The target is a heat capacity at 300 K of 14.9 J/(K·mol of atoms) for MgB2 (P6/mmm), with a tolerance of 0.1 J/(K·mol of atoms). The share of Mg replaced by Ti is varied, and each setting is calculated with PBEsol in Quantum ESPRESSO. Only the values 0, 25, 50, 75 and 100 % can be sampled in the calculations.

The first run, at 25 %, gives 16.0 J/(K·mol of atoms). The value is too high. With one run, the direction is not yet known. A second run at 50 % gives 15.6 J/(K·mol of atoms).

From a straight line through the last two points, the target lies at about 94 %. The run at 100 % gives 14.6 J/(K·mol of atoms). A straight line through the last two runs reaches the target at about 85 %. The nearest available setting is 75 %, which gives 14.9 J/(K·mol of atoms). This meets the target of 14.9 J/(K·mol of atoms) within the tolerance. The search ends.